# Searching crystals of the CsCl type for a wanted density

Our candidates are 11 crystals of the CsCl type. The goal is a density of 5.977 g/cm³, within 0.400 g/cm³. Each calculation uses r2SCAN+rVV10 in VASP 6.6.1 and covers one crystal. Here is the mean atomic mass of each candidate. These values are already known.

```
candidate,mean atomic mass (u)
CsBr,106.4
LiPb,107.1
FePt,125.5
CoPt,127.0
CdCu,88.0
TiAu,122.4
AlNi,42.8
FeNi,57.3
HgCl,118.0
TaPt,188.0
FePd,81.1
```

Earlier results give us a rule of thumb for crystals of the CsCl type. When the mean atomic mass is higher, the density is mostly higher too. This guides which candidate we try. We start with CoPt. The result is 15.391 g/cm³. This is too high, so we go to a crystal with a lower mean atomic mass. That is FeNi, with 57.3 u. Its result is 8.390 g/cm³. That is too high. So next we pick a crystal with a lower mean atomic mass: AlNi, at 42.8 u. It gives 6.100 g/cm³. This is the crystal we were looking for.